Searching films that contain oxygen for a given electron affinity

Among 9 films that contain oxygen we look for a crystal whose electron affinity is 4.016 eV to within 0.090 eV. Each candidate is calculated separately with rSCAN, using GPAW. The crystal structures were relaxed beforehand with PBEsol. The band gap of each candidate is known from earlier calculations and is listed below.

| candidate | crystal structure | film | band gap (eV) |
|---|---|---|---|
| GaInCu2O4(10-10) | P-3m1 | 13.6 Å | 0.605 |
| LiAlO2(001) | P4_12_12 | 9.4 Å | 4.487 |
| TiO2(100) | P4_2/mnm | 9.2 Å | 2.831 |
| HfO2(100) | P4_2/nmc | 10.7 Å | 4.276 |
| GaInO3(0001) | R-3 | 18.8 Å | 2.319 |
| Al2O3(001) | C2/m | 10.9 Å | 3.449 |
| AlGaO3(100) | C2/m | 11.8 Å | 3.965 |
| Lu2O3(0001) | P-3m1 | 17.2 Å | 4.354 |
| Sc2GaInO6(10-10) | P-3m1 | 11.7 Å | 2.480 |

For films that contain oxygen, earlier results suggest that a larger band gap usually comes with a smaller electron affinity, so the choice follows that trend. The first candidate is HfO2(100). Its electron affinity comes out as 1.764 eV. This is too low, so a crystal with a smaller band gap is taken next: GaInO3(0001), with 2.319 eV. It gives 4.243 eV. Joining the last two results by a straight line gives a band gap of about 2.498 eV for the target. Among those left, Sc2GaInO6(10-10) is closest, at 2.480 eV, and it gives 3.188 eV. After three runs, the search stops. The guiding rule, applied to the results so far, calls for a band gap between 2.319 eV and 2.480 eV, and no candidate that remains untried has a band gap in that interval. The nearest value was found for GaInO3(0001): 4.243 eV.